# Worked exercise: searching crystals of space group P4/mmm for a given mean nearest-neighbour distance

Which of 17 crystals of space group P4/mmm has a mean nearest-neighbour distance of 3.1568 Å, within 0.0400 Å? The mean nearest-neighbour distance is calculated with PET-MAD-S 1.6 in UPET, one candidate at a time. The following table gives the known mean atomic mass of each candidate.

```
candidate   mean atomic mass (u)
K2HF                        24.6
SrMg2Al                     40.8
SrCdF4                      46.0
MgZn3Bi2S                   95.8
AlSnS2F                     45.8
NaCuBr2                     61.6
AgInTe2                    119.5
CsRbMg2F6                   38.1
Cs2AgAsCl6                  66.1
YSc2P3                      45.3
CsWN2F                      72.8
Hf2SeSCl4                   76.2
OsTcO6                      47.9
HgSnPb2Te4                 155.5
Cd2TeS                      96.1
CsScBr2Cl                   74.6
ZnSnTeSe                    97.7
```

Earlier calculations on crystals of space group P4/mmm show that the mean nearest-neighbour distance mostly increases with the mean atomic mass. This rule, which we apply only to crystals of space group P4/mmm, guides the choice.

A calculation for OsTcO6 comes first and yields 1.8628 Å. Too low. We therefore choose HgSnPb2Te4, whose mean atomic mass is higher (155.5 u), and find 3.1770 Å. Since this crystal meets the target, the search is finished after two runs.